**Screening of crystals of four elements for a target volume per atom**

Which of 12 crystals of four elements has a volume per atom of 19.98 Å³, within 0.40 Å³? Candidates are calculated one after another with PBE+U, run in VASP 6.6.1.

Known in advance for all candidates is the mean atomic mass, given in the following table.

\begin{tabular}{lrr}
\hline
candidate & structure & mean atomic mass (u) \\
\hline
Na6Li2CrO6 & R-3 & 20 \\
Rb3ZnNi2F9 & P4/mmm & 41 \\
Eu6Zn15Al8Si & Fm-3m & 71 \\
LiMnPO4 & Pnma & 22 \\
NaVOF3 & C2/m & 24 \\
Na4VCr3O8 & C2/m & 27 \\
Cs2CdNiF6 & P4/mmm & 55 \\
K2V2Sb2O7 & P-3m1 & 41 \\
LiCrAg2F6 & P2\_1/c & 39 \\
Sr4MnSn3O12 & P4/mmm & 48 \\
LiZrNiO4 & Pmc2\_1 & 32 \\
LaCo2Bi2O7 & Cmc2\_1 & 66 \\
\hline
\end{tabular}

Among crystals of four elements, a higher mean atomic mass has mostly gone with a larger volume per atom in earlier results. The choice is guided by this. A first calculation, for Cs2CdNiF6, gives 17.16 Å³. To bring the result up, Eu6Zn15Al8Si is calculated next, with a higher mean atomic mass of 71 u. It gives 19.70 Å³. With this, a crystal matching the target of 19.98 Å³ is identified. The search ends here.